This section determines, by calculation with MACE-MPA-0 in MACE, the pressure that gives Al2GaInO6 (R3) a lattice parameter a of 5.0040 Å to within 0.0030 Å. At settings other than 0, 2.5, 5 and 7.5 GPa, no runs could be done.

The calculation at 7.5 GPa serves as a starting point and gives 4.9889 Å. The current result is too low, and pressure usually shortens the lattice parameters. This fixes the side on which the next setting is chosen. At 2.5 GPa the calculation gives 5.0223 Å.

By a linear estimate based on the last two runs, the target lies at about 5.2 GPa. The next run is therefore at 5 GPa, with the result 5.0050 Å. With this value the tolerance is met, and the search is complete.